At which biaxial strain in its plane does the film height of ZrBrN (single layer) reach 6.40 Å, within 0.01 Å? Calculations with PBEsol in GPAW answer this. Calculations are available only at the following settings: -2, -1, 0, +1 and +2 %.

The first run, at 0 %, gives 6.51 Å. The result exceeds the target. A second run at −1 %, needed to find the direction, yields 6.56 Å. A straight line through the last two runs reaches the target at about +2.2 %. The nearest available setting is +2 %, which gives 6.40 Å. After three runs, the setting +2 % gives 6.40 Å and meets the target of 6.40 Å.